The task is to pick, from 11 crystals that contain silicon, a crystal with a minimum direct gap of 3.935 eV within 0.100 eV. We calculate the minimum direct gap with PBEsol in GPAW 26.7.0, one candidate at a time. These calculations start from structures previously relaxed with r2SCAN.

The candidates and their known mean atomic mass are these:

| candidate | structure | mean atomic mass (u) |
|---|---|---|
| SiGeO4 | P2_1/c | 27.5 |
| HfSi2SnO8 | P2 | 40.1 |
| SnSiO4 | Ima2 | 35.1 |
| Si5Sn | I-4m2 | 43.2 |
| MgSiO3 | R3c | 20.1 |
| TiSiO4 | Cmmm | 23.3 |
| ZnCu2SiTe4 | I-42m | 91.4 |
| HfSi2GeO8 | Pm | 36.3 |
| Li2ZnSiS4 | Pmn2_1 | 29.4 |
| Y2Si2S7 | C2/m | 41.7 |
| SiC | wurtzite | 20.0 |

For crystals that contain silicon, a higher mean atomic mass mostly goes with a smaller minimum direct gap, as earlier results show. We use this to choose among the candidates.

1. The search opens with HfSi2GeO8, whose minimum direct gap is 1.700 eV.
2. Being below the target, this points to a lower mean atomic mass, so we try SiC at 20.0 u. It yields 3.922 eV.

This is the crystal we wanted, and the search ended after two runs.